The question here is which of 12 crystals that contain vanadium has a formation energy of −2.307 eV/atom, within 0.070 eV/atom. The formation energy is calculated for one candidate at a time with r2SCAN+D3(BJ) in VASP.

The mean atomic mass of every candidate is already known and is listed in the table below.

| candidate | structure | mean atomic mass (u) |
|---|---|---|
| VF4 | P2_1/c | 25.4 |
| VW2MoS8 | Pmm2 | 64.3 |
| VPt2Te3Se3 | P3m1 | 117.9 |
| VTe2 | CdI2 type | 102.0 |
| VMoO5 | P4/n | 32.4 |
| VReMo2S8 | Imm2 | 57.1 |
| VSbS4 | P2/m | 50.2 |
| VSnSe2S2 | P3m1 | 65.3 |
| VSe2 | R3m | 69.6 |
| VW3Se8 | Imm2 | 102.9 |
| VWMo2S8 | Pmm2 | 56.9 |
| VMo3S8 | Pmm2 | 49.6 |

Earlier results for crystals that contain vanadium indicate that a higher mean atomic mass mostly goes with a higher formation energy, and the workflow uses this to choose among the candidates.

Beginning with VPt2Te3Se3, the workflow obtains a formation energy of −0.486 eV/atom. This is too high, so the next candidate should have a lower mean atomic mass. The choice is VSbS4, whose mean atomic mass is 50.2 u, and it gives −0.637 eV/atom. Since the result lies above the target, a crystal with a lower mean atomic mass is taken next: VF4, at 25.4 u, which gives −3.083 eV/atom. Following a straight line through the previous two results, the target should lie at a mean atomic mass near 33.3 u. Of the crystals not yet calculated, VMoO5 (32.4 u) is closest, giving −2.343 eV/atom. The result matches the target of −2.307 eV/atom within the tolerance, so the search stops with this crystal.